The search covers 12 crystals of space group R32, with the goal of a Young's modulus of 235 GPa to within 10 GPa. Candidates are calculated one by one with PET-OMAD-S as implemented in UPET. Values of the volume per atom for the candidates are known from earlier calculations and are collected below.

| candidate | volume per atom (Å³) |
|---|---|
| Ta3Al2W3 | 16.1 |
| Mo3P2C | 12.8 |
| Ta3Nb3Pb2 | 18.7 |
| Nb3V3As2 | 14.7 |
| Ta3PC2 | 12.8 |
| Ni3Se2 | 14.5 |
| Ta3Nb3Al2 | 17.1 |
| Ta3Nb3Ge2 | 16.7 |
| VW2N3 | 9.6 |
| TaNb2N3 | 10.7 |
| GaInS3 | 20.0 |
| Zr3Mo3Si2 | 16.6 |

Earlier results for crystals of space group R32 indicate that the volume per atom and the Young's modulus mostly move in opposite directions. Candidates with a larger volume per atom are therefore expected to have a lower Young's modulus. The search begins with GaInS3, and the calculation gives 75 GPa. The value falls short of the target. The next choice is Ta3Al2W3, which has a smaller volume per atom of 16.1 Å³, and the calculation gives 240 GPa. This crystal meets the target of 235 GPa within the tolerance, and the search ends after two runs.